For Al2CuPt (P2/m), the biaxial strain in the (001) plane is sought that brings the density to 9.4 g/cm³, within 0.1 g/cm³, using MACE-MPA-0 calculations in MACE 0.3.16. Only the settings -3, -1.5, 0, +1.5 and +3 % can be computed.

The search starts at 0 %, which gives 9.1 g/cm³. The current value is too low, and stretching a crystal usually lowers its density. This points to −3 % as the next setting. It gives 9.4 g/cm³. The result lies close enough to 9.4 g/cm³, within the tolerance, and the search is complete.